The task is set for HfAu2 (I4/mmm). At which pressure does its lattice parameter a come to 3.505 Å, within 0.003 Å? Calculations with r2SCAN in VASP 6.6.1 are used to answer this. Calculations can be carried out at 0, 3, 6 and 9 GPa, and at no other settings.

At 9 GPa, a first value of 3.487 Å is obtained. 6 GPa is chosen next. The reason is that the current value is too low and pressure usually shortens the lattice parameters. The run at 6 GPa gives 3.506 Å.

The result is close enough to 3.505 Å, and the search is complete. For exactly 3.505 Å, about 6.16 GPa would be needed. This is found by interpolation between the runs.